# Finding the thickness of a film with (001) faces that gives Fe2Ni (I4/mmm) its target net spin moment per atom

At which thickness of a film with (001) faces does the net spin moment per atom of Fe2Ni (I4/mmm) come to 2.01 μB, within 0.01 μB? We answer this with PBEsol runs in FLEUR MaX-R8.1. The structures come from an earlier relaxation with PBE, a different method from the one used here. The only settings we can calculate are 5.5, 11.1, 16.6 and 22.2 Å.

The run at 22.2 Å gives 1.95 μB.

Since the first run already uses an extreme setting and its value is too low, the search can only move one way. 16.6 Å is next and gives 1.97 μB.

We continue in the same direction, to 11.1 Å, since the last step falls short. Result: 2.01 μB.

The value is close enough to 2.01 μB, so the search closes after three runs.